For Si5GeN8 (Pm), a density of 3.712 g/cm³ is targeted, with a tolerance of 0.009 g/cm³. The biaxial strain in the (001) plane is varied, and each setting is calculated with MACE-MPA-0+D3(BJ) in MACE 0.3.16. Runs could be carried out at -3.6, -2.4, -1.2 and 0 % and at no other setting.

The search begins at -3.6 %, which gives 3.769 g/cm³. The value obtained so far was too high. It is known that stretching a crystal usually lowers its density. The next run therefore used -1.2 %, on the side this points to. It gave 3.650 g/cm³. Following a straight line through the two latest results, the target should lie near -2.5 %. The run is made at -2.4 % and yields 3.708 g/cm³. The target was 3.712 g/cm³, and this result lies within the tolerance. The search therefore ends.

The table below lists every run described above, in the order in which it was made.

```
strain (%)  density (g/cm³)
-3.6                  3.769
-1.2                  3.650
-2.4                  3.708
```